# Screening point defects in crystals that contain molybdenum for a target change in volume per atom

Which of 15 point defects in crystals that contain molybdenum has a change in volume per atom of 2.1 % within 0.1 %? The change in volume per atom is calculated with PET-OMat-S+D3(BJ) in UPET, one candidate at a time. The distance to the site's neighbours of each candidate, known from earlier calculations, is listed below.

```
candidate  crystal structure                      defect  mean distance to neighbours (Å)
WMoSe4                  Pmmn                    6.25% Bi                             2.85
WMo3Se6S2                 Cm  Cr-doped, cell of 24 atoms                             2.40
WMoTeSe3                P3m1                     16.7% P                             2.45
Mo4SeS7                 P3m1  Fe-doped, cell of 48 atoms                             2.37
Mo2SeS3                 C2/m   W-doped, cell of 24 atoms                             2.44
WMoTe2Se2               P3m1   S-doped, cell of 24 atoms                             2.42
W3MoSe2S6                 Pm   P-doped, cell of 24 atoms                             2.45
WMoSe2S2                P3m1  Fe-doped, cell of 24 atoms                             2.40
WMo3Se3S5                 Cm  Sb-doped, cell of 24 atoms                             2.65
Mo2TeS3                 P3m1  Bi-doped, cell of 24 atoms                             2.90
WMo3TeSe7                 Cm   S-doped, cell of 24 atoms                             2.41
WMoSe3S                   Cm  Sb-doped, cell of 24 atoms                             2.75
WMo3Se7S                P3m1  Br-doped, cell of 36 atoms                             2.59
Mo4TeSeS6               P3m1   P-doped, cell of 36 atoms                             2.45
MoSeS                  P-6m2  Br-doped, cell of 24 atoms                             2.61
```

For point defects in crystals that contain molybdenum, earlier results indicate that the change in volume per atom is mostly larger where the distance to the site's neighbours is larger. This guides the choice.

We start with P-doped W3MoSe2S6, whose change in volume per atom comes out as −0.8 %.

Too low. The next candidate has a larger distance to the site's neighbours: Sb-doped WMoSe3S, at 2.75 Å, gives 1.9 %.

Being too low, the result calls for a larger distance to the site's neighbours. WMoSe4 with 6.25% Bi, with 2.85 Å, gives 2.0 %.

The search therefore ends here, with this crystal as the one sought.